### Setting the volume per atom of TaNbP2 (Imm2) through the biaxial strain in the (001) plane

This workflow searches for the biaxial strain in the (001) plane that brings the volume per atom of TaNbP2 (Imm2) to 15.51 Å³ (tolerance 0.03 Å³). Each run is a PBEsol calculation in VASP. Calculations can be carried out only at 0, +1, +2 and +3 %, so any answer is restricted to these settings.

The first run, at +2 %, gives 15.85 Å³. At this point the result is too high. It is known that stretching a crystal usually gives it more volume, so the search moves to +1 %, obtaining 15.67 Å³.

Drawing a straight line through the two most recent points suggests about +0.1 %. The closest setting that can be used is 0 %, yielding 15.50 Å³. This meets the target of 15.51 Å³ within the tolerance, which concludes the search.